The task is to find the pressure at which BaO (rock salt) has a mean nearest-neighbour distance of 2.7498 Å, to within 0.0040 Å. I use r2SCAN in the unnamed plane-wave code for the runs. In this workflow I am limited to the settings 0, 2, 4 and 8 GPa.

The run at 0 GPa comes first and gives 2.7720 Å. The value so far is too high. Since pressure usually brings the atoms closer together, I moved to 4 GPa, which gave 2.7287 Å. A linear estimate from the last two runs puts the target near 2.1 GPa, so I run at 2 GPa, the closest setting available. It gives 2.7491 Å. The search is complete after three runs, as the result falls within the tolerance.